The question is at which thickness of a film with (100) faces the work function of OsO2 (rutile) reaches 5.404 eV, within 0.006 eV, and r2SCAN+rVV10 calculations in VASP are used to find it. Before these calculations, all structures had been relaxed with PBEsol. The calculations can only be done at 4.5, 6.7, 8.9 and 11.2 Å, not at values in between.

The first run, at 8.9 Å, gives 5.497 eV.

That is too high, and since a single run does not show which way to go, a second run was made at 4.5 Å, giving 5.406 eV.

This is close enough to the target of 5.404 eV, and the search ends after two runs.